This section looks for the biaxial strain in the (001) plane at which AlIn2SbP2 (I-4m2) has a maximum zone-centre phonon frequency without LO shift of 395.19 cm⁻¹. A deviation of 0.80 cm⁻¹ is allowed. The calculations use LDA in SIESTA 5.4.2. The set of possible settings is -0.75, 0, +0.75 and +1.5 %, and no others can be run.

The first calculation is at 0 %. The result is 389.90 cm⁻¹. The result is below the target. With only one run, the direction is not yet known. A second run at +0.75 % gives 384.73 cm⁻¹.

A linear estimate from the last two runs puts the target near -0.77 %. The closest setting I can use is -0.75 %. The result there is 394.85 cm⁻¹. The target of 395.19 cm⁻¹ is met within the tolerance. The search took three runs.

The next table summarizes the runs. Each row is one run, in the order it was made.

| strain (%) | max. phonon at Γ, no LO shift (cm⁻¹) |
|---|---|
| 0 | 389.90 |
| 0.75 | 384.73 |
| -0.75 | 394.85 |